**Adjustment of biaxial strain in the (100) plane to meet a minimum direct gap specification for AlGaIn2O6 (Cm)**

This memo reports a search for the biaxial strain in the (100) plane at which AlGaIn2O6 (Cm) has a minimum direct gap of 1.63 eV, to within 0.01 eV. All runs use PBE+D3(BJ) in CP2K 2026.2. Relaxation of the crystal structures had been carried out with PBE beforehand. Runs are available only at -0.5, 0, +0.5 and +1 %.

First, at +0.5 %: 1.66 eV.

Since the value is too high and the direction is not yet known, a second run was made at −0.5 %. It gives 1.73 eV.

From the last two points, a linear estimate places the target at about +0.93 %. The run at +1 %, the closest setting, returns 1.63 eV.

This lies within tolerance of the target of 1.63 eV, and the search ends after three runs.

Run log, in chronological order:

\begin{tabular}{lr}
\hline
strain (\%) & minimum direct gap (eV) \\
\hline
0.5 & 1.66 \\
-0.5 & 1.73 \\
1 & 1.63 \\
\hline
\end{tabular}